**Determination of the strain along [100] under uniaxial stress at which TlCu2Se2 (I4/mmm) attains a prescribed volume per atom**

The following question is considered: at which strain along [100] under uniaxial stress is a volume per atom of 21.626 Å³ obtained for TlCu2Se2 (I4/mmm), within 0.010 Å³? It is answered by calculations with PET-OMat-S in UPET. The settings open to calculation are restricted to -1.5, 0, +1.5 and +3 %.

The starting point is -1.5 %, for which 21.429 Å³ is found. Because the current result is too low and stretching a crystal usually gives it more volume, the search proceeds to 0 %. The value found there is 21.529 Å³.

A straight line drawn through the last two points meets the target at about +1.5 %. The next run is carried out at the nearest available setting, +1.5 %, with the result 21.627 Å³. This value lies within the tolerance of the target, so the search is concluded after three runs.